Screening crystals that contain gold by density

There are 13 crystals that contain gold to choose from. We want one with a density of 6.13 g/cm³, give or take 0.40 g/cm³. We calculate one candidate at a time with PBEsol in the unnamed code.

For each candidate, the mean atomic mass is known in advance. The values are listed here.

| candidate | mean atomic mass (u) |
|---|---|
| Au8GePb3 (P-4m2) | 189 |
| AlAu2 (P6_3/mmc) | 140 |
| NiAuSn4 (P4/mmm) | 122 |
| Ga2Au (antifluorite) | 112 |
| InAgAu2 (F-43m) | 154 |
| NaAu (Fd-3m) | 110 |
| Cs2AgAuO2 (Fmmm) | 100 |
| Ga3AuAs2Se2 (P-4m2) | 89 |
| In3Au (Pmm2) | 135 |
| Zr3Au (Pm-3n) | 118 |
| HfAu2 (I4/mmm) | 191 |
| CuAg3Au2Sn2 (Amm2) | 127 |
| AgAu3 (Cu3Au type) | 175 |

Earlier results for crystals that contain gold show a trend. Those with a higher mean atomic mass mostly have a higher density. I used this to choose the next candidate.

1. We start with NiAuSn4. The result is 9.06 g/cm³.
2. The value is too high, so the next crystal needs a lower mean atomic mass. We try Cs2AgAuO2 (100 u) and get 6.37 g/cm³.

That matches the target of 6.13 g/cm³ within the tolerance. The search ends with this crystal.